### How the biaxial strain in the (11-20) plane must be set to reach the wanted volume per atom in CeMg2Cu9 (P6_3/mmc)

Which biaxial strain in the (11-20) plane gives CeMg2Cu9 (P6_3/mmc) a volume per atom of 13.23 Å³, within 0.02 Å³? Runs with LDA in the unnamed plane-wave code settle this. We may carry out runs at -3, -2, -1 and 0 % and at no intermediate or additional settings.

At -2 % the result is 13.35 Å³.
The value so far is too high. Since stretching a crystal usually gives it more volume, the next setting to try is -3 %, which gives 13.22 Å³.
That lies within the tolerance, and the search is complete after two runs.